Out of 12 crystals that contain indium, we wanted the one whose bulk modulus is 76.70 GPa, give or take 5.00 GPa. Each candidate was calculated in turn with PET-OMat-S, using UPET 0.3.1. Previous calculations provide the formation energy of all candidates, as follows:

```
candidate          formation energy (eV/atom)
Al2InSbAs2 (Imm2)                       -0.28
AlIn4Sb4As (Imm2)                       -0.13
In2CoCu (Heusler)                        0.15
YGaInP3 (C2/m)                          -0.41
AlGa2In3Te6 (Cm)                        -0.26
GaIn4As5 (Imm2)                         -0.25
YAlIn2N4 (Cm)                           -0.64
Na2In3Sn3 (Pmmm)                        -0.12
YSc3In2N6 (C2/m)                        -1.13
In2NiS4 (spinel)                        -0.41
InCuSe2 (C2/m)                          -0.27
Y2ScInN4 (R-3m)                         -1.30
```

The choice is guided by earlier results for crystals that contain indium: in those, a higher formation energy mostly came with a lower bulk modulus. I started with Na2In3Sn3, which gives 32.37 GPa. This is less than the target, which points toward a lower formation energy. YGaInP3, with -0.41 eV/atom, gives 74.29 GPa. This is close enough to the target of 76.70 GPa, so the search ends here, after two runs.